# The pressure at which Na3In (I4/mmm) reaches a desired volume per atom

To find where the volume per atom of Na3In (I4/mmm) comes to 24.932 Å³, within 0.300 Å³, we vary the pressure and calculate each setting with PBE in SIESTA. Only the settings 0, 2, 4 and 6 GPa are available for calculation.

Starting at 0 GPa, we get 30.219 Å³. The value so far is too high. Since pressure lowers the volume per atom, the next run moves to 4 GPa, which gives 24.827 Å³. That meets the target of 24.932 Å³ within the tolerance, so no further runs are needed.